Using CP2K with PBE+D3(BJ), I determine at which biaxial strain in the (001) plane the mean nearest-neighbour distance of SrSnO3 (Imma) is 2.171 Å, to within 0.001 Å. The protocol allows runs at -1.5, -0.75, 0, +0.75 and +1.5 % and at no other settings.

Run 1 is at +1.5 %. It gives 2.185 Å. The last run left the value too high. Given that stretching a crystal usually moves its atoms apart, the next setting should be 0 %. With it I get 2.175 Å. I estimate the target at about -0.60 % with a straight line through the previous two runs. Running at -0.75 %, the nearest setting, I obtain 2.169 Å. Result of the search: no setting qualifies. The target of 2.171 Å sits between the values from -0.75 % and 0 %, two neighbouring settings, and both miss the tolerance. The best I have is -0.75 %, at 2.169 Å. A straight line through both results crosses 2.171 Å at about -0.50 %.

Below, the runs described in this protocol are given in the order in which I made them.

```
strain (%),mean nearest-neighbour distance (Å)
1.5,2.185
0,2.175
-0.75,2.169
```